**Search among crystals of three elements for a specified formation energy**

Which of 12 crystals of three elements has a formation energy of −0.5515 eV/atom, to within 0.0500 eV/atom? Candidates are calculated one after another with r2SCAN in the unnamed code.

Earlier calculations provide the mean nearest-neighbour distance for every candidate, as given in the following table.

| candidate | mean nearest-neighbour distance (Å) |
|---|---|
| GaAlN2 (P-6m2) | 1.9059 |
| AlSbO3 (cubic perovskite) | 2.0167 |
| Au2PdPt (P-6m2) | 2.8077 |
| TiAgS2 (P-3m1) | 2.5446 |
| CuPd2Sn3 (R-3c) | 2.6639 |
| Ag4Br3Cl (P-43m) | 2.6385 |
| CuBS2 (I-42d) | 2.0271 |
| Ti2VPt (Heusler) | 2.7025 |
| Li2MgSn (P4/mmm) | 2.9318 |
| NiAgO2 (R-3m) | 1.9824 |
| Hf3InN4 (Pm-3m) | 2.2900 |
| Cr2NiO3 (P-3m1) | 2.1092 |

Among crystals of three elements, earlier results indicate that a larger mean nearest-neighbour distance mostly goes with a higher formation energy. The choice of candidates follows this trend.

The initial calculation, for Au2PdPt, returns −0.0039 eV/atom. With the value too high, TiAgS2 is chosen next for its smaller mean nearest-neighbour distance of 2.5446 Å. The calculation returns −1.0437 eV/atom. From the last two results, a linear estimate suggests a mean nearest-neighbour distance of about 2.6691 Å. The nearest candidate still available is CuPd2Sn3, with a mean nearest-neighbour distance of 2.6639 Å. It returns −0.3247 eV/atom. A straight line through the last two results puts the target at a mean nearest-neighbour distance of about 2.6263 Å. Among the remaining candidates, Ag4Br3Cl comes nearest, with 2.6385 Å, and it gives −0.5338 eV/atom. This lies within the tolerance around the target of −0.5515 eV/atom, so this crystal is the one sought. The search required four runs.